Finding the strain along [11-20] under uniaxial stress that gives ZnO (wurtzite) a chosen transverse strain

We want to find the strain along [11-20] under uniaxial stress at which ZnO (wurtzite) has a transverse strain of -0.7 %, give or take 0.1 %. To get there we run PBE calculations in CP2K 2026.2. Keep in mind that runs are possible only at -2, -1, +1 and +2 %, and at no other setting.

At -2 %, our first calculation comes out at 0.7 %.

The result is too high. It helps to recall that a crystal that is stretched in one direction usually shrinks across it. Following that, we try +1 %, which gives -0.4 %.

If we draw a straight line through the last two points, it hits the target near +1.8 %. So we run at +2 %, the closest available setting, and get -0.7 %.

This result is close enough to the target of -0.7 %, which ends the search.

Every run mentioned so far appears in the table below, earliest first.

| strain (%) | transverse strain (%) |
|---|---|
| -2 | 0.7 |
| 1 | -0.4 |
| 2 | -0.7 |